Among 13 crystals of space group R3m that contain tin, the aim is to find one with an elastic constant C11 of 116.38 GPa, within 6.00 GPa, by calculating the elastic constant C11 with PET-MAD-S 1.6 in UPET for one candidate after another. Values of the mean nearest-neighbour distance for all candidates are available from earlier calculations and appear below.

| candidate | mean nearest-neighbour distance (Å) |
|---|---|
| ZnSnSbAs | 2.597 |
| CaSnNCl | 2.482 |
| Si6GeSn | 2.408 |
| Mo4Ge3Sn | 2.555 |
| Ge4Sn2Pb3C | 2.562 |
| Cd2SnPb2S5 | 2.826 |
| Si5Sn3 | 2.447 |
| CdSnTeSe | 2.930 |
| Si4GeSn5 | 2.563 |
| Si5Ge5Sn2C2 | 2.254 |
| InAgSn | 2.979 |
| Ge2SnN4 | 1.979 |
| CdSnN2 | 2.083 |

The choice is guided by earlier results for crystals of space group R3m that contain tin: in these, a larger mean nearest-neighbour distance mostly comes with a lower elastic constant C11.

Calculated first, Si5Ge5Sn2C2 gives 142.31 GPa.

With the result above the target, Si6GeSn is chosen for its larger mean nearest-neighbour distance of 2.408 Å. It gives 143.53 GPa.

Against expectation, Si6GeSn led away from the target, so factors besides the mean nearest-neighbour distance matter. The search continues nonetheless. Since the result is too high, the next candidate has a larger mean nearest-neighbour distance. This is CaSnNCl, at 2.482 Å, and it gives 89.74 GPa.

Taking a straight line through the last two results, a mean nearest-neighbour distance of about 2.445 Å should meet the target. This makes Si5Sn3, at 2.447 Å, the next choice, and it gives 115.48 GPa.

The crystal thus meets the target within the tolerance, and the search ended.